Using MACE-MPA-0 in MACE, we look for the share of Ti replaced by Zr that gives TiSiGe (Fdd2) a lattice parameter c of 8.4314 Å, within 0.0030 Å. Calculations are available only at the following settings: 0, 8.33, 12.5 and 25 %.

Starting at 8.33 %, we find 8.4250 Å. The result falls short of the target. One run cannot show the direction, so we try 12.5 % as well and obtain 8.4400 Å. The search ends without a setting that meets the tolerance. The neighbouring settings 8.33 % and 12.5 % give results on either side of 8.4314 Å, and of these 8.33 % comes closest, with 8.4250 Å. Interpolating linearly between them places the target at about 10.1 %.